# On the strain along [0001] under uniaxial stress required for a given volume per atom of Mg3GaInO6 (R3m)

Calculations with PBEsol, performed in VASP, are used to determine the strain along [0001] under uniaxial stress at which Mg3GaInO6 (R3m) attains a volume per atom of 11.707 Å³, to within 0.010 Å³. The set of settings at which calculations were possible is limited to -4.5, -3, -1.5 and 0 %.

At 0 %, the initial run yields 11.805 Å³.
The value obtained so far is too high. Since stretching a crystal usually gives it more volume, the next run uses -1.5 %, which gives 11.732 Å³.
The direction was correct but the step too small. A further run at -4.5 % yields 11.595 Å³.
Since the results at -4.5 % and -1.5 % bracket the target, a run is made at -3 %, which lies between them. The value obtained is 11.662 Å³.
No setting satisfies the requirement. The target, 11.707 Å³, falls between the results obtained with the neighbouring settings -3 % and -1.5 %, and neither is within the tolerance. Setting -1.5 % comes nearest, with 11.732 Å³. Interpolating linearly between the two gives approximately -2.0 %.